Search for a target effective electron mass in a set of crystals of space group Cm

Among 12 crystals of space group Cm, a crystal with an effective electron mass of 3.50 mₑ, within 0.02 mₑ, is sought. The candidates are calculated individually with PBE in GPAW. Previous calculations give the following minimum direct gaps for the candidates.

| candidate | minimum direct gap (eV) |
|---|---|
| Mg2Hg3Te4S | 0.3 |
| Mg2Cd3Te4S | 1.1 |
| Na3Ag3Au2Se4 | 0.7 |
| Sc2AlIn3N6 | 1.3 |
| Ga3In2P5 | 1.0 |
| Mg2Zn3Te4S | 1.5 |
| Cs4SnPbSe6 | 1.1 |
| Pb6Se5S | 1.2 |
| Zn2Al3InO8 | 2.1 |
| Zn2CdHgTe4 | 0.4 |
| MgCd2HgTe4 | 0.6 |
| TaVO5 | 1.8 |

In earlier results for crystals of space group Cm, the minimum direct gap and the effective electron mass mostly rise together, so that a larger minimum direct gap tends to accompany a larger effective electron mass. This informs the choice of candidate.

For the first candidate, Mg2Cd3Te4S, the effective electron mass comes out as 0.12 mₑ.

The last value being too low, TaVO5 follows, with a larger minimum direct gap of 1.8 eV. It returns 3.49 mₑ.

Since the value is sufficiently close to the target of 3.50 mₑ, this is the crystal that was being looked for. The search required two runs.